For CuAg5Sn2 (Immm), we look for the biaxial strain in the (010) plane at which the mean nearest-neighbour distance comes to 2.8268 Å, allowing a deviation of 0.0010 Å. Each run uses PBE in the unnamed code. Calculations are available only at the following settings: 0, +0.8, +1.6 and +2.4 %.

To start, we try 0 %, which gives 2.8177 Å.
The value so far is too low. Because stretching a crystal usually moves its atoms apart, the next setting should lie on the side this indicates, so we try +1.6 %. It gives 2.8374 Å.
From a linear estimate based on the last two results, the target lies near +0.74 %. At +0.8 %, the closest setting, the result is 2.8273 Å.
That value lies close enough to the target of 2.8268 Å, and the search stops after three runs.